Finding the share of Nb replaced by Ta that gives Nb (bcc) the bulk modulus we want

We run UPET with PET-OMAD-S on Nb (bcc) and change the share of Nb replaced by Ta until the bulk modulus lands on 168.1 GPa, within 1.0 GPa. The runs are limited to 0, 25, 50, 75 and 100 %, and nothing in between.

The first run, at 25 %, gives 153.5 GPa. That is too low, and one run doesn't tell us which way to go, so we try 50 % next, which gives 159.7 GPa. A straight line through our last two results says about 84 %. We pick 75 %, the setting nearest to it, and get 168.6 GPa. This one lands close enough to 168.1 GPa, inside the tolerance, and the search ends.

Here are all the runs we just went through, in the order we made them.

| share replaced (%) | bulk modulus (GPa) |
|---|---|
| 25 | 153.5 |
| 50 | 159.7 |
| 75 | 168.6 |